Adjusting the thickness of a film with (100) faces to set the mean nearest-neighbour distance of GeSnO4 (Cmmm)

In this section, the thickness of a film with (100) faces was sought at which the mean nearest-neighbour distance of GeSnO4 (Cmmm) reached 1.910 Å to within 0.001 Å. The runs were made with MACE-MPA-0 in MACE 0.3.16. No settings other than 6.5, 9.8, 13.1 and 16.3 Å could be used for the runs.

The search began at 13.1 Å, where the value came out at 1.925 Å. As the result lay above the target and the direction was not yet known, a second run was made at 9.8 Å. This gave 1.924 Å. The change had been in the right direction but too small. A run further on, at 6.5 Å, gave 1.910 Å. This result met the target of 1.910 Å within the tolerance, which ended the search after three runs.

The entries in the table below follow the sequence in which the calculations were performed.

\begin{tabular}{lr}
\hline
thickness (Å) & mean nearest-neighbour distance (Å) \\
\hline
13.1 & 1.925 \\
9.8 & 1.924 \\
6.5 & 1.910 \\
\hline
\end{tabular}